# Finding the share of Sr replaced by Pb that gives SrLiN (P4_2/mmc) a desired mean nearest-neighbour distance

For SrLiN (P4_2/mmc), the share of Sr replaced by Pb is sought at which its mean nearest-neighbour distance comes to 2.191 Å, within 0.002 Å, by means of PBE calculations performed with the unnamed code. Calculations are available only at 0, 25, 50, 75 and 100 %, so the answer can be given only in terms of these settings.

The first setting tried is 50 %, which gives 2.170 Å.

The value lies below the target, but one run alone cannot show which way to go, and a second run at 100 % therefore follows. It gives 2.151 Å.

The change took the result further from the target, so the next calculation is made on the other side, at 0 %, and returns 2.190 Å.

This falls within the tolerance around the target of 2.191 Å, so the search closes after three runs.